This section determines, by r2SCAN+D3(BJ) calculations in the unnamed plane-wave code, the share of Se replaced by S that brings the maximum zone-centre vibration frequency of Bi2TeSe2 (R-3m) to 246 cm⁻¹ within 4 cm⁻¹. Only the settings 0, 25, 50, 75 and 100 % can be computed.

At 75 % the calculation yields 235 cm⁻¹.

The value is below the target. To find which way the setting must move, a second run is made at 50 %, which gives 225 cm⁻¹.

The value moved away from the target. The setting is therefore changed in the opposite direction, to 100 %, giving 244 cm⁻¹.

The result lies within the tolerance, so the search ends here.